**Searching films that contain calcium for a given ionisation energy**

Using PBE in CP2K 2026.2, we calculate the ionisation energy of 10 films that contain calcium one after the other until one reaches 5.557 eV within 0.200 eV. All structures enter these calculations after a prior relaxation with PBEsol.

For each candidate, the band gap is already known from previous calculations. The table collects these values.

| candidate | crystal structure | film | band gap (eV) |
|---|---|---|---|
| CaLi2GeO4(100) | I-42m | 10.3 Å | 3.602 |
| Sr2Ca2SiGe(100) | Pmn2_1 | 9.8 Å | 0.255 |
| CaV2O6(110) | C2/m | 3.4 Å | 2.661 |
| CaSc2ZrO6(010) | P2_1/c | 5.1 Å | 3.447 |
| Ca2SnO4(010) | Pbam | 9.7 Å | 2.735 |
| SrCaSi(010) | Pnma | 9.8 Å | 0.345 |
| CaMgSi(001) | Pnma | 8.2 Å | 0.223 |
| SrCa3O4(11-20) | R-3m | 6.9 Å | 2.323 |
| CaH2(010) | Pnma | 3.5 Å | 3.358 |
| SrCaPBr(110) | P4/mmm | 12.3 Å | 0.763 |

Within films that contain calcium, a crystal with a larger band gap mostly also has a higher ionisation energy, according to earlier results. The choice of the next candidate rests on this.

We take SrCaPBr(110) first and obtain an ionisation energy of 3.342 eV. The value lies below the target. We therefore choose Ca2SnO4(010), with a larger band gap of 2.735 eV, and obtain 5.101 eV. The last two results, joined by a straight line, point to a band gap of about 3.246 eV. Of the candidates left, CaH2(010) (3.358 eV) comes closest, and its calculation returns 5.134 eV. Too low a value calls for a larger band gap. With 3.602 eV, CaLi2GeO4(100) fits, and its calculation yields 6.970 eV. Drawing a straight line through the two latest results, we expect the target at a band gap of roughly 3.414 eV. CaSc2ZrO6(010), with 3.447 eV, lies nearest among the rest. It yields 5.164 eV. After five runs, the search ends without a match. The results so far, together with the rule that guides the search, place the wanted crystal at a band gap between 3.447 eV and 3.602 eV, but none of the untried candidates falls in that range. The closest result belongs to CaSc2ZrO6(010), at 5.164 eV.